**A search of crystals that contain magnesium for a target band gap**

Our question is which of 14 crystals that contain magnesium has a band gap equal to 4.46 eV, within a tolerance of 0.20 eV. We answer it by calculating one candidate at a time, with rSCAN in Quantum ESPRESSO. These calculations start from crystal structures that had been relaxed with PBE.

We already know the mean atomic mass of all candidates. It is listed below.

```
candidate	mean atomic mass (u)
MgZn5O6 (P-3m1)	37.3
MgCo2O3 (Imm2)	31.7
MgZnO2 (P-4m2)	30.4
MgZnO2 (R-3m)	30.4
Mg3ZnO4 (P-43m)	25.3
MgSiO3 (R32)	20.1
MgF2 (fluorite)	20.8
MgZn3O4 (P3m1)	35.6
SrCa2MgSi2 (Pmc2_1)	41.4
BaMgTi2O6 (Pmm2)	35.3
MgZnO2 (P4/mmm)	30.4
MgZn2O3 (Imm2)	33.8
MgO (rock salt)	20.2
MgZn3O4 (P-43m)	35.6
```

Earlier results for crystals that contain magnesium show that those with a higher mean atomic mass mostly have a smaller band gap. We use this trend to guide our choice.

A first calculation is made for MgZnO2 (P-4m2). The result is 2.40 eV. The result lies below the target. We therefore turn to Mg3ZnO4, which has a lower mean atomic mass of 25.3 u, and obtain 3.19 eV. This is too low, so we next choose a crystal with a lower mean atomic mass: MgF2, whose mean atomic mass is 20.8 u. It gives 7.00 eV. In summary, the search closes without a result. The results so far and the guiding rule point to a mean atomic mass between 20.8 u and 25.3 u, but no untried candidate lies in that range. Across three runs, the closest value was 3.19 eV, obtained for Mg3ZnO4.